The mean nearest-neighbour distance of PbSe (rock salt) is to be brought to 2.908 Å, within 0.010 Å, by choosing the share of Pb replaced by Cd. Calculations use r2SCAN in VASP 6.6.1. Only the settings 0, 25, 50, 75 and 100 % are available for calculation.

At 25 %, the first run yields 3.035 Å. The result is above the target. A second run at 50 % is needed to find the direction. It gives 2.973 Å. A linear estimate gives about 76 %. The nearest setting that can be used is 75 %. It gives 2.910 Å. The deviation from 2.908 Å is within the tolerance. In total, the search took three runs.

All runs described above are collected in the following table in chronological order.

```
share replaced (%),mean nearest-neighbour distance (Å)
25,3.035
50,2.973
75,2.910
```